The task is to identify which of 12 films that contain sulfur has an ionisation energy of 4.457 eV within 0.060 eV. Candidates are calculated one after another with PBEsol, using VASP 6.6.1. The following table lists the mean nearest-neighbour distance of the candidates as determined in earlier calculations.

```
candidate         crystal structure    film  mean nearest-neighbour distance (Å)
K2S3(100)                    Cmc2_1  10.7 Å                                 2.49
Pb2TeS(010)                    C2/m  11.0 Å                                 2.89
SrS(001)                  rock salt  12.0 Å                                 2.95
CoSbS(001)                    P2_13   8.6 Å                                 2.26
Pb2SeS(100)                  P4/nmm   4.3 Å                                 2.76
Mg3ZnS4(11-20)                 R-3m   5.5 Å                                 2.47
MgHg2S3(11-20)                 P3m1   8.2 Å                                 2.44
CdS(11-20)                 wurtzite  12.4 Å                                 2.48
MgZn2SeS2(11-20)               P3m1   5.9 Å                                 2.31
Zn4SeS3(010)                     Cm   3.8 Å                                 2.26
SnPb4TeS4(11-20)                R3m   8.5 Å                                 2.74
Zn6TeSe3S2(100)                  C2  17.9 Å                                 2.36
```

In earlier results for films that contain sulfur, the mean nearest-neighbour distance and the ionisation energy mostly change in opposite directions. This relation, limited to films that contain sulfur, served as a guide in the search.

The calculation for K2S3(100), chosen as the first candidate, gives 4.748 eV.

A crystal with a larger mean nearest-neighbour distance is required because the result lies above the target. SnPb4TeS4(11-20), with a mean nearest-neighbour distance of 2.74 Å, is calculated next and gives 4.418 eV.

The target is met by SnPb4TeS4(11-20), which gives 4.418 eV. In total, two runs were required.